## Finding a crystal with a chosen minimum direct gap among crystals of space group Immm that contain sulfur

The question in this section is which of 9 crystals of space group Immm that contain sulfur has a minimum direct gap of 2.2 eV, to within 0.1 eV. The minimum direct gap was calculated one candidate at a time with PBEsol in GPAW. The following table shows the formation energy of each candidate, which was obtained in earlier calculations.

| candidate | formation energy (eV/atom) |
|---|---|
| K2PtS2 | −0.9743 |
| MgPb2Se2S | −0.7516 |
| CdPb2S3 | −0.5367 |
| Mg3SeS2 | −1.4118 |
| Na2PtS2 | −0.8708 |
| CdPb2Se2S | −0.5088 |
| Mg2SnS3 | −1.0793 |
| Hf2SN2 | −1.7693 |
| Cs2PtS2 | −0.9730 |

The choice of candidates was guided by earlier results for crystals of space group Immm that contain sulfur, in which a higher formation energy is mostly accompanied by a smaller minimum direct gap.

1. The calculation for K2PtS2, the first candidate, gives 1.8 eV.
2. The result falls short of the target, so Mg3SeS2 was chosen for its lower formation energy (−1.4118 eV/atom). It gives 2.3 eV.

Since this is within the tolerance, the search ended here with the crystal that was being looked for, having needed two runs.